## On the biaxial strain in the (111) plane required for a given density of MnCo2Si (Heusler)

The aim is to find the biaxial strain in the (111) plane at which the density of MnCo2Si (Heusler) equals 7.55 g/cm³, within a tolerance of 0.02 g/cm³. The calculations use r2SCAN in the unnamed plane-wave code. The set of settings at which calculations were possible is limited to -2, -1, 0, +1 and +2 %.

The search begins at 0 %, where the value obtained is 7.66 g/cm³.

The search has so far produced a value that is too high. As stretching a crystal usually lowers its density, the next run is made at +1 %, which returns 7.55 g/cm³.

Since this agrees with the target of 7.55 g/cm³ to within the tolerance, the search concludes after two runs.